At which strain along [1-100] under uniaxial stress does the volume per atom of ZrAl4C4 (P-3m1) reach 11.82 Å³, within 0.01 Å³? Calculations with SevenNet-0 in SevenNet 0.13.0 answer this. The runs are limited to -3, -2, -1 and 0 %.

The first run, at 0 %, gives 11.99 Å³. The value so far is too high. We know that stretching a crystal usually gives it more volume. This points to -2 % as the next setting. It gives 11.88 Å³. A straight line through the last two runs reaches the target at about -3.1 %. The nearest available setting is -3 %. It gives 11.82 Å³. With 11.82 Å³ at -3 %, the target is met after three runs.